Finding the shear strain between [1-100] and [11-20] that gives GaN (wurtzite) a chosen band gap

For GaN (wurtzite), we look for the shear strain between [1-100] and [11-20] that brings the band gap to 1.984 eV, allowing a tolerance of 0.010 eV. Each run is a PBEsol+D4 calculation in the unnamed code. The settings open to us are limited to 0, +2.25, +4.5 and +6.75 %, so only these can be considered.

The first run, at +4.5 %, gives 1.837 eV. We are too low so far, but one point alone does not show the direction. A run at 0 % gives 1.988 eV. The result is within the tolerance of the target value, so no further runs are needed. In total the search took two runs. If we interpolate between the runs, the value 1.984 eV itself lies at about +0.12 %.